To find the biaxial strain in the (100) plane at which Y2Si2O7 (C2/m) has a mean nearest-neighbour distance of 1.745 Å, within 0.001 Å, a series of MACE-MPA-0+D3(BJ) calculations was run in MACE 0.3.16. Runs can be performed at -1.6, -0.8, 0, +0.8 and +1.6 %, and at no settings in between.

A first calculation at -0.8 % returns 1.747 Å.

At this point the result is too high. It is known that stretching a crystal usually moves its atoms apart. This points the search toward -1.6 %, where the value is 1.744 Å.

This is within the tolerance of the target, so the search ends here.